Using GLLB-SC in GPAW 26.7.0, we calculate the minimum direct gap of 11 crystals of three elements one by one until one reaches 1.2 eV within 0.2 eV. Structures come from an earlier relaxation with PBE+D3(BJ). The mean atomic mass of each candidate is already known:

```
candidate         mean atomic mass (u)
Mg2CdCl6 (C2/m)                     42
Pd3P2S8 (P-3m1)                     49
ZrHf3S8 (P-3m1)                     74
Hf3SeS5 (P31m)                      86
MgTiO3 (P4mm)                       24
W4TeS7 (P3m1)                       91
Bi4Te3Se3 (P2/m)                   146
Sb4Se3S3 (Pm)                       82
Li2TeO3 (C2/c)                      32
Hf3SeS5 (Cm)                        86
BiSbS3 (C2/m)                       85
```

For crystals of three elements, earlier results link a higher mean atomic mass mostly to a smaller minimum direct gap. The next candidate is chosen accordingly.

1. Starting with Hf3SeS5 (P31m), we obtain a minimum direct gap of 2.3 eV.
2. Above target. The next candidate, W4TeS7, has a higher mean atomic mass of 91 u and gives 1.1 eV.

This crystal fits the target within tolerance, so the search stops here.